# Finding the biaxial strain in the (001) plane that gives Si2Ge2SnC (Imm2) a target density

The task is to find the biaxial strain in the (001) plane at which Si2Ge2SnC (Imm2) has a density of 4.890 g/cm³, to within 0.009 g/cm³. The density is calculated with PBEsol in VASP. We are restricted to runs at -1.2, 0, +1.2 and +2.4 %.

The search begins with a run at 0 %, which gives 4.835 g/cm³. The value so far is too low. Since stretching a crystal usually lowers its density, the next setting to try is -1.2 %, which gives 4.894 g/cm³. This is within the tolerance of the target, so the search ends here.